### Searching among films that contain titanium for a set value of density of states near the Fermi level

The goal is to find, among 10 films that contain titanium, a crystal with a density of states near the Fermi level of 1.375 states/eV per atom. A deviation of 0.030 states/eV per atom is accepted. The density of states near the Fermi level of each candidate is computed separately with PBEsol in the unnamed plane-wave code. The mean nearest-neighbour distance of each candidate is known from earlier calculations. The values are listed below.

<table>
<tr><th>candidate</th><th>crystal structure</th><th>film</th><th>mean nearest-neighbour distance (Å)</th></tr>
<tr><td>ZrTiSi4(110)</td><td>F222</td><td>6.4 Å</td><td>2.4962</td></tr>
<tr><td>TiSe(10-10)</td><td>NiAs type</td><td>8.7 Å</td><td>2.4827</td></tr>
<tr><td>TiWC2(11-20)</td><td>–</td><td>8 Å, Ti at the surface</td><td>2.0768</td></tr>
<tr><td>HfTiB2(100)</td><td>Pmn2_1</td><td>6.2 Å</td><td>2.0447</td></tr>
<tr><td>TiGe2(100)</td><td>Fddd</td><td>3.7 Å</td><td>2.5186</td></tr>
<tr><td>TiAlCu2(110)</td><td>Heusler</td><td>4.2 Å</td><td>2.5246</td></tr>
<tr><td>Hf3TiTa2Si4(100)</td><td>–</td><td>14 Å, Ti at the surface</td><td>2.5460</td></tr>
<tr><td>TiW(010)</td><td>Cmmm</td><td>11.3 Å</td><td>2.6772</td></tr>
<tr><td>Ti3Cr2N5(100)</td><td>C2/m</td><td>12.6 Å</td><td>1.9821</td></tr>
<tr><td>Zr2Ti3W5C10(11-20)</td><td>–</td><td>8 Å, Zr at the surface</td><td>2.0839</td></tr>
</table>

Earlier results indicate a rule for films that contain titanium. Those with a larger mean nearest-neighbour distance mostly show a higher density of states near the Fermi level. The search relies on this rule.

Candidate one is Zr2Ti3W5C10(11-20). Its calculated density of states near the Fermi level is 0.470 states/eV per atom.

The value is below the target. The next candidate needs a larger mean nearest-neighbour distance. TiW(010) has 2.6772 Å and gives 1.373 states/eV per atom.

This crystal fulfils the target of 1.375 states/eV per atom. The search is complete.